Using PET-MAD-S 1.6+D3(BJ) in UPET, I searched for the strain along [0001] under uniaxial stress at which MgZnSe2 (P3m1) has a volume per atom of 24.444 Å³, with a tolerance of 0.030 Å³. In practice, runs were possible at the following settings and no others: 0, +1.5, +3 and +4.5 %.

The first run, at 0 %, gives 24.081 Å³.

It is known that stretching a crystal usually gives it more volume. As the result up to this point was too low, this pointed towards +3 %, which gave 24.445 Å³.

The result is within the tolerance of the target, so the search finished after two runs.

If the runs are interpolated, a value of exactly 24.444 Å³ would occur at roughly +2.99 %.